revPBE+D3(BJ) calculations in CP2K are used to find the pressure at which the band gap of CaAl2SnO6 (R32) equals 1.455 eV to within 0.009 eV. The structures were not relaxed with the method used for these calculations. They come from an earlier relaxation with r2SCAN. Runs are available at 0, 5, 10 and 15 GPa and at no other settings.

We begin at 0 GPa and obtain 1.279 eV. With the starting setting at the edge of what is available and its result below the target, the search can only proceed in one direction. It moves to 5 GPa, where the calculation returns 1.338 eV. The linear estimate from the last two runs is about 14.9 GPa. The nearest setting we can use is 15 GPa, and it gives 1.456 eV. That is within the tolerance, and the search stops here, after three runs in total.

All runs discussed so far are collected in the following table, in the order they were carried out.

| pressure (GPa) | band gap (eV) |
|---|---|
| 0 | 1.279 |
| 5 | 1.338 |
| 15 | 1.456 |